Finding a crystal of a chosen maximum atomic spin moment among crystals that contain gold

A search is made among 13 crystals that contain gold for a maximum atomic spin moment of 0.63 μB, within 0.10 μB. One candidate at a time is calculated, with PBE in Quantum ESPRESSO.

Values of density of states near the Fermi level from earlier calculations are given for each candidate in the table below.

| candidate | structure | DOS within 0.2 eV of the Fermi level (states/eV per atom) |
|---|---|---|
| Fe2Ni3Au3 | P-4m2 | 1.07 |
| ZrMnInAu | P4mm | 0.76 |
| Ni5Au2 | C2/m | 1.74 |
| Mn4Zn3Au | P4/mmm | 0.61 |
| Fe2CoAu | Pmmm | 0.77 |
| FeNiAuPt | Pmmm | 0.92 |
| K2MnAuCl6 | P-3m1 | 0.47 |
| TiAu3 | I4/mmm | 0.75 |
| Mn2CuAuAs2 | P-4m2 | 0.46 |
| ZnFeNiAu | Pmm2 | 0.89 |
| MnAuP | P-62m | 0.80 |
| Ni2Au | C2/m | 1.55 |
| FeCoCuAu | Pmm2 | 0.59 |

The choice was guided by earlier results for crystals that contain gold: where the density of states near the Fermi level is higher, the maximum atomic spin moment is mostly smaller.

1. FeCoCuAu is calculated first. Its maximum atomic spin moment comes out as 2.90 μB.
2. Too high. Next comes Fe2Ni3Au3, whose density of states near the Fermi level is higher (1.07 states/eV per atom). Result: 3.13 μB.
3. Contrary to the rule of thumb, the value for Fe2Ni3Au3 lies further from the target. Evidently more than the density of states near the Fermi level matters. The search proceeds. To bring the result down, Ni5Au2 is calculated next, with a higher density of states near the Fermi level of 1.74 states/eV per atom. It gives 0.60 μB.

This crystal meets the target. The search was completed in three runs.